Finding a prescribed effective hole mass within crystals that contain tin

The task is to find, among 15 crystals that contain tin, a crystal whose effective hole mass is 0.320 mₑ, with a tolerance of 0.070 mₑ. Each candidate is calculated in turn using PBEsol in GPAW.

The following table shows the band gap of the candidates, as found in earlier calculations.

<table>
<tr><th>candidate</th><th>band gap (eV)</th></tr>
<tr><td>SiSn3O8 (P3m1)</td><td>1.89</td></tr>
<tr><td>Si7SnC8 (Pm)</td><td>1.43</td></tr>
<tr><td>BaSnTe2 (R-3m)</td><td>1.19</td></tr>
<tr><td>Si4Ge3SnC8 (R3m)</td><td>1.18</td></tr>
<tr><td>SiSnSe4 (C2)</td><td>0.95</td></tr>
<tr><td>Si5Ge2SnC4 (R3)</td><td>0.43</td></tr>
<tr><td>Mg4GeSnO8 (P2/m)</td><td>3.11</td></tr>
<tr><td>ZrSi2GeSn2N8 (Pm)</td><td>1.36</td></tr>
<tr><td>Si2GeSn3N8 (Imm2)</td><td>0.87</td></tr>
<tr><td>HfSiSn2O8 (Pmmm)</td><td>1.62</td></tr>
<tr><td>Cs2SnPbBr6 (P4/m)</td><td>0.93</td></tr>
<tr><td>SiSnC2 (R3m)</td><td>0.88</td></tr>
<tr><td>Ba3Ti2SnO9 (Cmmm)</td><td>2.31</td></tr>
<tr><td>Cs3Sn2PbBr9 (P-3m1)</td><td>0.54</td></tr>
<tr><td>Cd2SiSnP4 (I-4)</td><td>1.15</td></tr>
</table>

Among crystals that contain tin, a larger band gap has mostly gone together with a larger effective hole mass in earlier results, and this is used to choose among the candidates.

For the first candidate, Cs2SnPbBr6, the effective hole mass comes out at 0.128 mₑ. The result is below the target. We therefore move to a larger band gap and take Si4Ge3SnC8 (1.18 eV), which gives 0.458 mₑ. From the last two results, a straight line suggests a band gap of about 1.08 eV. The remaining candidate closest to this is Cd2SiSnP4 (1.15 eV), giving 0.294 mₑ. This crystal meets the requirement, and the search is complete.